For Al3Sb2N (P3m1), which biaxial strain in the (0001) plane gives a density of 4.280 g/cm³ within 0.010 g/cm³? Calculations with PBE in VASP decide. The admissible settings are -3.6, -2.4, -1.2 and 0 %, and no others.

The first run is at 0 % and gives 4.081 g/cm³. The value so far is too low. Since stretching a crystal usually lowers its density, the next setting is -1.2 %, on the side this indicates. It gives 4.149 g/cm³. A straight line through the last two runs reaches the target at about -3.5 %. The nearest available setting is -3.6 %, which gives 4.284 g/cm³. The result lies within the tolerance around the target 4.280 g/cm³. The search stops after three runs.

The following table gives every run above, in chronological order.

| strain (%) | density (g/cm³) |
|---|---|
| 0 | 4.081 |
| -1.2 | 4.149 |
| -3.6 | 4.284 |